Finding a crystal with a target volume per atom among crystals that contain tungsten

Which of 15 crystals that contain tungsten has a volume per atom of 27.7 Å³, within 0.5 Å³? We calculate the volume per atom of one candidate at a time with rev-vdW-DF2 in VASP. The following table gives the known mean atomic mass of each candidate.

```
candidate,mean atomic mass (u)
NbReW2S8 (Pmm2),75.27
ZrWSe4 (Pmn2_1),98.49
Nb3WTe8 (Imm2),123.61
WTeS (P6_3mc),114.50
WGe2 (I4/mmm),109.70
AgWP2Se6 (C2),82.75
ReWMo2S8 (Pmm2),68.20
V2WMoTe8 (P-6m2),116.87
WMoS4 (Pmmn),68.01
W2Se3S (C2/m),106.11
WMo3S8 (P-6m2),60.68
Hf3WTe6Se2 (P3m1),136.90
WSi2 (I4/mmm),80.00
W2Se3S (P3m1),106.11
V2WMoO8 (P-6m2),42.47
```

Earlier results for crystals that contain tungsten show that those with a higher mean atomic mass mostly have a larger volume per atom as well. This trend guides the choice of candidates.

First up is AgWP2Se6, yielding 24.1 Å³. Since the value lies below the target, we choose W2Se3S (C2/m) for its higher mean atomic mass, 106.11 u. Its result is 20.0 Å³. Against expectation, W2Se3S (C2/m) takes the result further from the target. The mean atomic mass clearly does not settle everything, and the search goes on. To raise the value, we try Hf3WTe6Se2, with a mean atomic mass of 136.90 u, which is higher. It returns 27.4 Å³. With that, the search finds its crystal and ends.